Among 11 crystals of space group Cmmm, the target is a degree of spin polarisation near the Fermi level of 81.5 % to within 2.0 %. Calculations use r2SCAN in VASP and treat one candidate at a time. All calculations used structures relaxed beforehand with PBEsol.

Known values of mean atomic mass for all candidates:

```
candidate    mean atomic mass (u)
MnCrO4                      28.49
MnNi2Pd2Pt3                121.30
MnFe2Ni2Pt3                108.66
CoRu7                       95.80
NbCrSe4                     76.80
MnWO4                       50.46
MnCo2Pd5                    88.11
CeLuMgGe2                   96.93
MnFeNiPt                    91.14
HfVSe4                      90.89
Fe7Ni                       56.20
```

Within crystals of space group Cmmm, earlier results link a higher mean atomic mass to a lower degree of spin polarisation near the Fermi level in most cases. Candidates are chosen with this in mind.

For Fe7Ni, the first candidate, the degree of spin polarisation near the Fermi level comes out at 60.5 %. To bring the value up, MnCrO4 is chosen for its lower mean atomic mass of 28.49 u. It yields 99.0 %. A straight line through the last two results puts the target at a mean atomic mass of about 41.09 u. Of the remaining crystals, MnWO4 comes nearest (50.46 u) and gives 61.2 %. No untried candidate has a mean atomic mass between 28.49 u and 50.46 u, the range that the results and the search rule point to. The search therefore ends without a result after three runs. The closest computed value was MnCrO4's, 99.0 %.